### The biaxial strain in the (0001) plane at which AlInSbN (R3m) reaches a target mean nearest-neighbour distance

Which biaxial strain in the (0001) plane gives AlInSbN (R3m) a mean nearest-neighbour distance of 2.152 Å, within 0.001 Å? We address this with LDA calculations in VASP 6.6.1. Calculations are available only at -2, -1, 0, +1 and +2 %.

The first run, at 0 %, gives 2.140 Å.

The result to date is too low. The next step follows from the fact that stretching a crystal usually moves its atoms apart. Setting +1 % gives 2.146 Å.

We draw a straight line through the last two results. It reaches the target at about +2.0 %. At +2 %, the nearest option, we obtain 2.152 Å.

The target, 2.152 Å, is thus met within the tolerance. In total the search took three runs.